Finding the strain along [11-20] under uniaxial stress that gives SiGe (P-6m2) a chosen uniaxial stress

Our task is to find the strain along [11-20] under uniaxial stress that brings the uniaxial stress of SiGe (P-6m2) to -3.06 GPa, within 0.30 GPa. Each trial is a calculation with PET-OMat-S, run in UPET 0.3.1. Not every setting can be computed. The runs are limited to -2, -1, +1 and +2 %.

A first calculation at +2 % gives 2.45 GPa. Here the result is too high. Since more stretching needs more tensile stress, we can tell where to look rather than guess. The next run uses -1 %, and it yields -1.42 GPa.

A linear estimate from the last two runs puts the target at about -2.3 %. The closest setting we can use is -2 %, and it gives -2.85 GPa. We are now within the tolerance, and the search is complete.